Calculations with VASP 6.6.1, using PBE, are employed to determine the biaxial strain in the (010) plane at which the in-plane stress of ZrPtSi2 (Pmn2_1) equals 5.341 GPa to within 0.500 GPa. Calculations are, however, available only at -2.4, -1.2, +1.2 and +2.4 %, so the answer must be drawn from these settings alone.

The first run, at -1.2 %, gives -2.861 GPa.

+2.4 % is the setting taken next. The reasoning is straightforward: the value is at present too low, and more stretching needs more tensile stress. At +2.4 % the calculation gives 5.153 GPa. This falls within the tolerance, and the search concludes after two runs.